## Selecting from crystals of space group Fd-3m by minimum direct gap

The search covers 13 crystals of space group Fd-3m, and ends when a candidate with a minimum direct gap of 4.008 eV, within 0.100 eV, is found. Each PBE0@PBE calculation is done in GPAW. The crystal structures were relaxed beforehand with PBE. The candidates are listed below with their mean atomic mass, which is already known.

| candidate | mean atomic mass (u) |
|---|---|
| NaRhO2 | 39.47 |
| Ta2Cd2O7 | 63.52 |
| HfS2 | 80.87 |
| Ta2Sn2O7 | 64.66 |
| LiRhO2 | 35.46 |
| Si3N4 | 20.04 |
| Ta2Pb2O7 | 80.75 |
| Sn3N4 | 58.88 |
| SnS2 | 60.94 |
| Ge3N4 | 39.13 |
| Cd2Sb2O7 | 52.76 |
| AgReS4 | 70.39 |
| Ta2Ge2O7 | 56.29 |

For crystals of space group Fd-3m, previous results suggest that the minimum direct gap is mostly smaller when the mean atomic mass is higher, and the candidates are chosen with this in mind. Starting with Ta2Pb2O7, the result is 3.797 eV. The value is below the target. The next candidate has a lower mean atomic mass: AgReS4, at 70.39 u, which gives 2.701 eV. Against expectation, the value for AgReS4 is further from the target, so the mean atomic mass is only part of the picture. As the result is too low, the search moves to a lower mean atomic mass, choosing Cd2Sb2O7 (52.76 u). This gives 2.620 eV. Contrary to the rule of thumb, Cd2Sb2O7 takes the value further from the target. Evidently the mean atomic mass is not the only factor. As the result is too low, the search moves to a lower mean atomic mass, choosing LiRhO2 (35.46 u). This gives 3.956 eV. That matches the target of 4.008 eV, and the search stops after four runs.